PBEsol calculations in VASP locate the strain along [001] under uniaxial stress that gives SiO2 (rutile) a minimum direct gap of 5.629 eV, within 0.020 eV. We can run calculations only at -3, -2, -1 and 0 %.

At 0 %, the first run yields 5.318 eV. The first run takes the outermost setting and undershoots the target. With settings available on one side only, -2 % comes next and produces 5.573 eV. We need to go further in the same direction and run -3 %, which returns 5.696 eV. The search ends without a match. Settings -3 % and -2 % are neighbours and bracket the target of 5.629 eV, yet both results fall outside the tolerance. Setting -2 % comes closest with 5.573 eV. Linear interpolation between the two places the target at about -2.5 %.

The runs described above appear below in chronological order.

| strain (%) | minimum direct gap (eV) |
|---|---|
| 0 | 5.318 |
| -2 | 5.573 |
| -3 | 5.696 |